At which share of Ca replaced by Mg does the density of CaF2 (fluorite) reach 3.06 g/cm³, within 0.01 g/cm³? We answer this with revPBE calculations in SIESTA. Runs can be performed at 0, 25, 50, 75 and 100 %, but not at any intermediate setting.

Our first run is at 25 % and gives 3.01 g/cm³. This is too low, and one run does not show which way to go, so we try 0 %, which gives 2.97 g/cm³. A linear estimate from the last two results points to about 56 %, so we run at 50 % and obtain 3.05 g/cm³. The result falls within the tolerance, and no further runs are needed.